To find the biaxial strain in the (110) plane at which Fe (bcc) has a maximum atomic spin moment of 2.12 μB (within 0.01 μB), I ran PBEsol calculations in GPAW 26.7.0. Only 0, +1, +2 and +3 % are available as settings for the runs.

I started at +3 %, which gives 2.21 μB. The first result, taken at the outermost setting, exceeded the target. The search can only move one way from there, so +2 % followed, giving 2.18 μB. The straight line through the two most recent points crosses the target at about 0.0 %. Running at 0 %, the nearest option, gives 2.12 μB. That is within the tolerance, so the search stops here.